### Finding the right pressure for a chosen band gap in H4C4NO (C2/c)

At which pressure does the band gap of H4C4NO (C2/c) reach 3.74 eV, within 0.03 eV? Calculations with G0W0@PBE in ABINIT 10.8.3 can answer this. The atom positions and cell shapes come from an earlier relaxation with r2SCAN+D3(BJ). Runs were possible at a fixed set of settings only. These were 0, 1.5, 3 and 4.5 GPa.

The first run is at 0 GPa. It gives 4.10 eV. With 1.5 GPa, the value is 3.87 eV. This setting comes next because the first run, at one end of the range, gave a value that was too high. Only one side was left to try. A straight line through the last two runs hits the target at about 2.3 GPa. The nearest available setting is 3 GPa. It gives 3.72 eV. That meets the target of 3.74 eV, so the search is over.

Here are all the runs from this search, in the order they were carried out.

```
pressure (GPa)	band gap (eV)
0	4.10
1.5	3.87
3	3.72
```